# Screening films with (010) faces for a target minimum direct gap

Which of 11 films with (010) faces has a minimum direct gap of 3.80 eV, within 0.10 eV, is determined by calculating the minimum direct gap of one candidate at a time with HSE06 in the unnamed plane-wave code. The table below lists the mean nearest-neighbour distance of each candidate, taken from earlier calculations.

```
candidate        crystal structure    film  mean nearest-neighbour distance (Å)
Ag2SiSe3(010)               Cmc2_1  10.8 Å                               2.3612
Mg2CdSeS2(010)              Cmc2_1   3.6 Å                               2.3996
Ga2O3(010)                    Pbcn   7.5 Å                               1.8932
Li2O(010)                     Pnma   9.3 Å                               1.8752
ZnCd2Hg2S5(010)                 Cm   4.1 Å                               2.3834
SrZnO2(010)                   Pnma   8.3 Å                               2.0241
SrAgBiSe3(010)              P2_1/m  10.4 Å                               2.7364
BaMgF4(010)                 Cmc2_1   7.3 Å                               2.0748
NbGaO4(010)                   P2/c  16.7 Å                               1.8899
SrN6(010)                     Fddd   5.7 Å                               1.3676
MgHgS2(010)                     Cm  10.3 Å                               2.4364
```

The selection relies on a trend seen in earlier results for films with (010) faces: a larger mean nearest-neighbour distance mostly accompanies a smaller minimum direct gap.

Starting with Ag2SiSe3(010), the calculated minimum direct gap is 2.22 eV.

This is below the target, so a crystal with a smaller mean nearest-neighbour distance is taken next: SrZnO2(010), with a mean nearest-neighbour distance of 2.0241 Å. It gives 2.95 eV.

With the value too low, the next choice is Li2O(010), whose mean nearest-neighbour distance of 1.8752 Å is smaller. The calculation gives 3.77 eV.

The value is within the tolerance of the target, so this is the crystal that was looked for, and three runs were needed.